## Finding the biaxial strain in the (0001) plane that gives BaCd2P2 (P-3m1) a target band gap

For BaCd2P2 (P-3m1), the biaxial strain in the (0001) plane is varied until the band gap reaches 0.68 eV within 0.01 eV. All runs use PBE in VASP. The workflow accepts -0.8, 0, +0.8 and +1.6 % as settings and no others.

A first calculation at +1.6 % gives 0.62 eV.

With the first run at an end of the range and its value too low, only one direction is left to explore. The workflow continues with +0.8 %: 0.68 eV.

The target of 0.68 eV is met within the tolerance after two runs.